Which strain along [001] under uniaxial stress gives ZrO2 (P2_1/c) a volume per atom of 12.24 Å³ within 0.01 Å³? Runs with MACE-MPA-0 in MACE answer this. The available settings are limited to -1, 0, +1 and +2 %.

Starting at +1 %, the result is 12.37 Å³.

The result is too high, and stretching a crystal usually gives it more volume. The search therefore continues with 0 %, giving 12.31 Å³.

A straight line through the last two runs reaches the target at about -1.2 %. The nearest available setting, -1 %, gives 12.24 Å³.

That matches 12.24 Å³ within tolerance, and the search stops here, after three runs.